Target lattice parameter b of GaS (single layer): search over share of Ga replaced by In

Sought: the share of Ga replaced by In that gives GaS (single layer) a lattice parameter b of 6.4157 Å, within 0.0200 Å. All runs were made with PBE in GPAW. No settings other than 0, 25, 50, 75 and 100 % were considered in the calculations.

The value obtained in the first run, at 100 %, is 6.7680 Å. A value that was too high was obtained in the first run, which used one of the two extreme settings. The remaining candidates all lay on one side, and 75 % was taken next. The result was 6.6574 Å. A linear estimate through the last two results gives about 20 %. The closest available setting, 25 %, is used next and yields 6.4282 Å. The deviation from the target is within the tolerance. The search was therefore closed.

All runs described above are listed in the table below, in the order in which they were carried out.

| share replaced (%) | b (Å) |
|---|---|
| 100 | 6.7680 |
| 75 | 6.6574 |
| 25 | 6.4282 |